# Screening films that contain gallium by surface energy

I look among 15 films that contain gallium for one with a surface energy of 0.624 J/m² within 0.020 J/m², calculating each candidate in turn with MACE-MPA-0+D3(BJ) in MACE.

I list below the mean nearest-neighbour distance of each candidate, as known from earlier calculations.

| candidate | crystal structure | film | mean nearest-neighbour distance (Å) |
|---|---|---|---|
| GaIn4As5(11-20) | R3m | 4.2 Å | 2.5582 |
| GaIn2P3(010) | Imm2 | 6.1 Å | 2.4505 |
| GaIn2AsP2(010) | Imm2 | 6.1 Å | 2.4549 |
| GaAlAs2(11-20) | P3m1 | 8.1 Å | 2.4408 |
| Ga2GeS(110) | I-42d | 4.0 Å | 2.3685 |
| Al4GaP5(100) | Imm2 | 7.8 Å | 2.3236 |
| Sc2GaInO6(10-10) | P-3m1 | 5.8 Å | 2.0111 |
| Ga4InP5(11-20) | R3m | 3.9 Å | 2.3268 |
| Al2GaSb3(11-20) | P3m1 | 8.8 Å | 2.6446 |
| GaInTeS(100) | Pmn2_1 | 8.2 Å | 2.6230 |
| LiGaS2(100) | Pmn2_1 | 17.1 Å | 2.2424 |
| Ga2O3(10-11) | R-3c | 6.3 Å | 1.8931 |
| AlGa4P5(100) | I-4m2 | 5.8 Å | 2.3233 |
| Al2Ga2InSb5(11-20) | R3m | 8.9 Å | 2.6626 |
| Al5GaAs4P2(010) | Cm | 12.0 Å | 2.3742 |

My choice was guided by earlier results for films that contain gallium. In these, a larger mean nearest-neighbour distance mostly comes with a lower surface energy.

I start with GaIn2AsP2(010), whose surface energy comes out at 0.852 J/m².

Too high, so next comes Al2GaSb3(11-20) with a larger mean nearest-neighbour distance of 2.6446 Å, giving 0.697 J/m².

Since the value is above the target, I choose Al2Ga2InSb5(11-20), whose mean nearest-neighbour distance is larger at 2.6626 Å. Its result is 0.638 J/m².

With this result, the search is complete. This is the crystal I was after.